At which biaxial strain in the (100) plane does CoPd (C2/m) have an in-plane stress of -6.02 GPa? A deviation of up to 0.50 GPa is accepted. The search uses MEAM calculations run in LAMMPS 22 Jul 2025. Runs are possible only at the following settings: -1, -0.5, +0.5 and +1 %.

Run 1: +0.5 %. Result: 2.56 GPa. The last result was too high. It follows from physics that more stretching needs more tensile stress. The search accordingly proceeds to -1 %. The run gives -5.84 GPa. This value is within the tolerance around the target of -6.02 GPa. The search is complete after two runs.